**Selecting from crystals of space group P312 by maximum zone-centre phonon frequency without LO shift**

Goal: among 11 crystals of space group P312, find one with a maximum zone-centre phonon frequency without LO shift of 684 cm⁻¹ within 10 cm⁻¹. Each candidate is calculated in turn with PET-MAD-S 1.6 using UPET. From earlier calculations, each candidate has a known volume per atom:

\begin{tabular}{lr}
\hline
candidate & volume per atom (Å³) \\
\hline
CaMoGeO6 & 12.29 \\
Ta4CN & 13.55 \\
Al10WMo & 15.06 \\
V6CN2 & 10.46 \\
Ta6CN2 & 13.45 \\
Nb6CN2 & 13.71 \\
NaCaLaBr6 & 33.72 \\
BaMoGeO6 & 14.48 \\
HfCdMoO6 & 12.73 \\
CaLiAlF6 & 11.58 \\
BaGaAgF6 & 16.99 \\
\hline
\end{tabular}

Guiding the choice is a trend from earlier results for crystals of space group P312: those with a larger volume per atom mostly have a lower maximum zone-centre phonon frequency without LO shift. Starting with BaGaAgF6 gives 530 cm⁻¹. That is too low, so a crystal with a smaller volume per atom is next: CaLiAlF6, whose volume per atom is 11.58 Å³. It gives 577 cm⁻¹. With the value too low, V6CN2 is tried next for its smaller volume per atom of 10.46 Å³. Result: 691 cm⁻¹. The search ends here, after three runs: this crystal meets the target, 684 cm⁻¹.